Which of the crystals that contain lanthanum has the mean nearest-neighbour distance I was after

To find which of 11 crystals that contain lanthanum reaches a mean nearest-neighbour distance of 2.55 Å (within 0.03 Å), I ran PW91 in Quantum ESPRESSO on one candidate after another. The mean atomic mass is already known for every candidate, as listed below.

| candidate | structure | mean atomic mass (u) |
|---|---|---|
| LaIn3 | Cu3Au type | 120.84 |
| La3Sn | Cu3Au type | 133.86 |
| La2PN | P4/mmm | 80.70 |
| LaRhSi3 | I4mm | 65.22 |
| LaGa2 | P6/mmm | 92.79 |
| LaCu2 | P6/mmm | 88.67 |
| LaRu2 | P6/mmm | 113.68 |
| LaIrSi3 | I4mm | 83.08 |
| LaPd2 | P6/mmm | 117.25 |
| LaSn3 | Cu3Au type | 123.76 |
| La2O3 | P-3m1 | 65.16 |

For crystals that contain lanthanum, earlier results show that those with a higher mean atomic mass mostly have a larger mean nearest-neighbour distance, so I used that to guide the choice. The first candidate is LaPd2, and its mean nearest-neighbour distance comes out as 2.84 Å. Since the value is too high, the next choice is LaGa2, whose mean atomic mass is lower at 92.79 u. The result is 2.78 Å. This is too high, so a crystal with a lower mean atomic mass is next: La2PN, with 80.70 u. It gives 2.86 Å. That result for La2PN goes against the trend, so the mean atomic mass alone doesn't decide it. I continued from this point. With the value too high, the next candidate is La2O3, with a lower mean atomic mass (65.16 u). It yields 2.44 Å. Linearly, the last two results point to a mean atomic mass of about 69.23 u. The nearest remaining crystal is LaRhSi3 with 65.22 u. It comes out at 2.55 Å. So LaRhSi3, at 2.55 Å, meets the target of 2.55 Å after five runs.